For Al6SbAs3P2 (Cm), the share of Al replaced by In is adjusted until the volume per atom comes to 26.2 Å³, within 0.6 Å³. The volume per atom is calculated with PBE in the unnamed code. Runs are available only at 0, 16.7, 66.7, 83.3 and 100 %.

The first run, at 0 %, gives 23.5 Å³. The starting setting was the most extreme one available. Its value fell short of the target. Settings on the far side do not exist, so the search moved the other way. With 66.7 %, the value is 27.3 Å³. The runs at 0 % and 66.7 % lie on either side of the target. The next setting, 16.7 %, lies between them. The result is 24.4 Å³. The result for 16.7 % lies on one side of 26.2 Å³, and the result for 66.7 % lies on the other. No setting lies between 16.7 % and 66.7 %. Neither result is close enough. The nearer result belongs to 66.7 % and is 27.3 Å³. A linear estimate for the target setting is about 48 %.

Below is a table of all runs from this description, listed in order of execution.

```
share replaced (%)	volume per atom (Å³)
0	23.5
66.7	27.3
16.7	24.4
```